A search of crystals that contain nickel for a given longitudinal speed of sound

The question to be answered is which of 11 crystals that contain nickel has a longitudinal speed of sound of 5.069 km/s, within 0.100 km/s. The longitudinal speed of sound is calculated for one candidate at a time with PET-OMat-S in UPET.

For all candidates, the mean atomic mass is known in advance. The values are as follows.

\begin{tabular}{lrr}
\hline
candidate & structure & mean atomic mass (u) \\
\hline
AlNiPt & I4mm & 94 \\
Al2Ni5Pd & I4/mmm & 57 \\
Fe3Ni5PdPt3 & Pm & 96 \\
CoNiPdRu & Pmmm & 81 \\
Ni2Pd & Immm & 75 \\
MnFeNi5Pd & Pmm2 & 64 \\
TiNiGe & half-Heusler & 60 \\
VCo3NiMo & C2 & 64 \\
NiCuAg4Sn2 & Pm & 99 \\
In8Ni2AgAu & P422 & 112 \\
AlNiCu3 & R3m & 55 \\
\hline
\end{tabular}

Earlier results for crystals that contain nickel show that those with a higher mean atomic mass mostly have a lower longitudinal speed of sound. This is used to guide the choice of the next candidate.

1. The search is begun with Fe3Ni5PdPt3, for which 4.567 km/s is obtained.
2. The value lies below the target. A candidate with a lower mean atomic mass is therefore needed, and CoNiPdRu, with 81 u, is calculated, giving 5.383 km/s.
3. The value lies above the target. A candidate with a higher mean atomic mass is therefore needed, and AlNiPt, with 94 u, is calculated, giving 4.753 km/s.

On the basis of the results obtained and the rule used to guide the search, the required crystal is expected to have a mean atomic mass between 81 u and 94 u. None of the candidates not yet calculated falls within this interval. The closest value found is that of CoNiPdRu, 5.383 km/s, and the search is therefore ended after three runs.